# Screening crystals that contain boron by density

Target: density of 17.1 g/cm³ ± 0.3 g/cm³ among 13 crystals that contain boron. Candidates are calculated one by one with r2SCAN in VASP. Each candidate's mean atomic mass is known in advance, as follows:

```
candidate  structure  mean atomic mass (u)
W2B           I4/mcm                 126.2
In3BAs2P2       Pmm2                  70.9
Al2InBN4          Cm                  29.5
Rb2B2SeS5       P2_1                  43.2
MgSi2B2         Pnnm                  20.4
B4BiAsP2        Pmm2                  48.6
FeBO3           R-3c                  22.9
InB3Sb2P2        R3m                  56.6
HfB        rock salt                  94.7
Ru4GeB          P4mm                  81.3
WB4             Immm                  45.4
Sc3TlB         Pm-3m                  70.0
AlB2Sb3        I-4m2                  69.0
```

The choice of candidates follows a trend seen earlier for crystals that contain boron. Those with a higher mean atomic mass mostly have a higher density.

Starting with FeBO3: 4.2 g/cm³.

Too low. W2B, whose mean atomic mass is 126.2 u, is higher in mean atomic mass and gives 17.0 g/cm³.

That is within the tolerance around the target of 17.1 g/cm³, so this crystal is the answer. The search took two runs.